The task is to find the biaxial strain in its plane at which InBiSb2Te6 (single layer) has a band gap of 0.295 eV, to within 0.010 eV. The calculations use PBE+D3 in CP2K 2026.2. The crystal structures were relaxed beforehand with PBEsol, a different method from the one used for the values here. Calculations are available only at the following settings: -1.2, 0, +1.2 and +2.4 %.

At +2.4 %, the starting point, the result is 0.516 eV. The search began at one boundary of the settings, where the value proved too high. Moving to the only side left, it tries 0 % and finds 0.371 eV. A straight line through the last two runs reaches the target at about −1.3 %. The nearest available setting is −1.2 %, which gives 0.289 eV. This meets the target within the tolerance, and the search stops after three runs.